This search looks for the strain along [1-100] under uniaxial stress that brings the mean nearest-neighbour distance of InSe (R3m) to 2.6257 Å, with a tolerance of 0.0009 Å, using r2SCAN+D3(BJ) calculations run in the unnamed code. We were able to run the calculations at -3, -2, -1 and 0 %, and at no other settings.

The first run, at 0 %, gives 2.6435 Å. Because stretching a crystal usually moves its atoms apart, a result that is too high tells us which side of the range to try next. We therefore choose −1 % and obtain 2.6369 Å. Drawing a straight line through the two most recent points gives roughly −2.7 % for the target. The closest setting we can use is −3 %, and it yields 2.6254 Å. The search ends here, since 2.6254 Å at −3 % lies within the tolerance.